The aim of this part was to find the biaxial strain in the (001) plane at which the in-plane stress of CuAg2Sn (Pmm2) reached -1.18 GPa, within 0.20 GPa. To answer this, calculations were run with PBE in VASP. Because runs were possible at -2, -1, +1 and +2 % only, the search was restricted to this set of settings.

The search began at +2 %, with a result of 2.00 GPa. At this point the value was too high. From physics, more stretching needs more tensile stress. Following this, +1 % was run next and gave 1.04 GPa.

From a straight line through the two most recent runs, the target lay at about -1.3 %. The next run was made at -1 %, the nearest available setting, and gave -1.11 GPa. The result was within the tolerance, and the search ended here after three runs.

The table below gives every run that was made, in the order in which it was done.

```
strain (%)  in-plane stress (GPa)
2                            2.00
1                            1.04
-1                          -1.11
```